**Share of Se replaced by Te required for a target mean nearest-neighbour distance of Zn2Cd3Se2S3 (Cm)**

Calculations with Stillinger-Weber in LAMMPS determine the share of Se replaced by Te at which the mean nearest-neighbour distance of Zn2Cd3Se2S3 (Cm) comes to 2.4632 Å, within 0.0020 Å. Runs can be performed at 0, 25, 50, 75 and 100 % and at no other setting.

A first run at 0 % yields 2.4472 Å. Since the first run, at an extreme setting, came out too low, only the settings on one side remain. Setting 25 % follows and gives 2.4564 Å.

By a straight line through the last two results, the target lies at about 43 %. Run at the nearest setting, 50 %: 2.4682 Å. The search ends without a match. Settings 25 % and 50 % are neighbours whose results bracket 2.4632 Å, yet both fall outside the tolerance. Closest is 50 %, at 2.4682 Å, and a straight line between the two results meets the target near 39 %.